Which biaxial strain in the (11-20) plane gives ZnSnO3 (R3c) the density we want?

Using BEEF-vdW in VASP, I look for the biaxial strain in the (11-20) plane at which the density of ZnSnO3 (R3c) equals 6.41 g/cm³, within 0.01 g/cm³. You can choose among -0.75, 0, +0.75 and +1.5 %, since these are the settings at which runs can be done.

I start at +1.5 % and get 6.38 g/cm³. The current result is too low. I use the fact that stretching a crystal usually lowers its density to choose the side, and run +0.75 %. The result is 6.43 g/cm³. The search ends without a match. The target of 6.41 g/cm³ lies between the results for +0.75 % and +1.5 %, which are neighbours, yet both miss the tolerance. I report +0.75 % as the closest, with 6.43 g/cm³. Interpolating linearly between the two gives about +1.05 %.